In this exercise we search among 12 crystals of three elements for one whose mean nearest-neighbour distance is 2.6218 Å within 0.0400 Å. Each candidate is calculated in turn with SevenNet-l3i5 in SevenNet.

Before any calculation, the mean atomic mass of all candidates is known. It is listed below.

| candidate | structure | mean atomic mass (u) |
|---|---|---|
| Ni9Sn2Sb | I4/mmm | 73.95 |
| Lu2YF9 | P-3m1 | 50.82 |
| SnPbTe2 | R-3m | 145.28 |
| La2CuO4 | I4/mmm | 57.91 |
| Zn2TeSe | P3m1 | 84.33 |
| Li12AgHg3 | Pm-3m | 49.56 |
| MoTeO6 | P4cc | 39.94 |
| HfVNi2 | P4/mmm | 86.70 |
| Ga3As2P | Cm | 65.00 |
| HfTa2C3 | Immm | 96.07 |
| HfMo2N3 | P6_3/mmc | 68.74 |
| NaEuZn2 | P4/mmm | 76.43 |

Earlier results give a useful hint here. For crystals of three elements, a higher mean atomic mass mostly goes together with a larger mean nearest-neighbour distance, so we can use the mean atomic mass of each candidate to guide the choice.

1. For Zn2TeSe, our first candidate, the result is 2.5429 Å.
2. This is too low, so we turn to a crystal with a higher mean atomic mass: HfVNi2, whose mean atomic mass is 86.70 u. It gives 2.5876 Å.

This is the crystal we were looking for, and it took two runs to find it.